The aim is to find the strain along [0001] under uniaxial stress at which RbLuSe2 (R-3m) has a minimum direct gap of 2.43 eV to within 0.03 eV, using PBE in VASP 6.6.1. Only -3, -1.5, 0, +1.5 and +3 % can be used as settings for the runs.

A first calculation at -1.5 % yields 2.72 eV.

That is too high, and one run does not show which way to go, so we tried +1.5 % next, which gives 2.43 eV. Close enough to 2.43 eV, so the search is complete.